Finding the pressure at which Ti2AlCu (Pmmm) reaches the wanted density

Using PET-MAD-S 1.6 in UPET, we search for the pressure at which the density of Ti2AlCu (Pmmm) equals 5.337 g/cm³ within 0.030 g/cm³. At present, runs can be done only at 0, 4, 8, 12 and 16 GPa.

At 0 GPa, the first run gives 5.183 g/cm³. The value so far is too low. Since pressure raises the density, the next run used 4 GPa, which gave 5.352 g/cm³. The result meets the target of 5.337 g/cm³ within tolerance, and the search is complete. Interpolated between runs, exactly 5.337 g/cm³ corresponds to about 3.64 GPa.